Screening crystals that contain zinc for a target effective electron mass

Which of 13 crystals that contain zinc has an effective electron mass of 0.098 mₑ, to within 0.008 mₑ? To answer this, the effective electron mass is calculated for one candidate at a time, with PBEsol+U in VASP. All structures had first been relaxed with PBEsol, and the calculations were then done on them. Each candidate's minimum direct gap, known from earlier work of this kind, is given in the table that follows.

| candidate | structure | minimum direct gap (eV) |
|---|---|---|
| Zn2AlIn3O8 | R-3m | 1.72 |
| Mg3Zn2CdO6 | Cm | 1.66 |
| Zn5Te3Se2 | R3m | 0.85 |
| Zn4Te2SeS | Amm2 | 0.85 |
| Mg3Zn2CdSe3S3 | P31m | 1.92 |
| Zn7Se2S5 | I-4m2 | 2.15 |
| Zn2Sn2AsP3 | C2 | 0.74 |
| MgZnHgTe3 | Imm2 | 0.73 |
| MgZn2CdS4 | P3m1 | 1.76 |
| Zn2AlGa3O8 | R-3m | 3.08 |
| ZnCd3SeS3 | R3m | 1.11 |
| Sc3Zn2AlO8 | R-3m | 3.44 |
| Zn5Te4Se | I-4 | 1.40 |

Earlier results for crystals that contain zinc show that those with a larger minimum direct gap mostly have a larger effective electron mass. This guides the choice of the next candidate. Starting with Zn2AlGa3O8, we obtain an effective electron mass of 0.268 mₑ. The result is above the target. We therefore move to a smaller minimum direct gap and take Zn5Te4Se (1.40 eV), which gives 0.096 mₑ. This crystal meets the requirement, and the search is complete.